At which biaxial strain in the (001) plane does the density of In2AsP (Pm) come to 5.019 g/cm³, within 0.006 g/cm³? We determine this with GFN1-xTB in tblite. Calculations are possible at 0, +0.8, +1.6 and +2.4 % and at no intermediate or further settings.

At 0 %, the first run yields 5.107 g/cm³. The value so far is too high. Since stretching a crystal usually lowers its density, the next run moves to +0.8 %, which gives 5.064 g/cm³. Drawing a straight line through the last two results, we expect the target at about +1.64 %. The nearest setting, +1.6 %, yields 5.021 g/cm³. This is close enough to the target of 5.019 g/cm³, which ends the search after three runs.